I search for the uniaxial strain along z that gives BN (wurtzite) a shortest interatomic distance of 1.547 Å, within 0.001 Å. The runs use PBE in the unnamed plane-wave code. The available runs cover -2.4, -1.8, -1.2, -0.6 and 0 %, with nothing in between.

I start at 0 % and get 1.567 Å.

So far the value comes out too high. I choose −1.2 % next because stretching a crystal usually moves its atoms apart, and it gives 1.564 Å.

Since the last step goes the right way without getting there, I try −1.8 %, further on, and get 1.555 Å.

Drawing a straight line through the last two results, I expect the target near −2.33 %. I run the nearest available setting, −2.4 %, and get 1.547 Å.

That is within the tolerance, and the search stops here.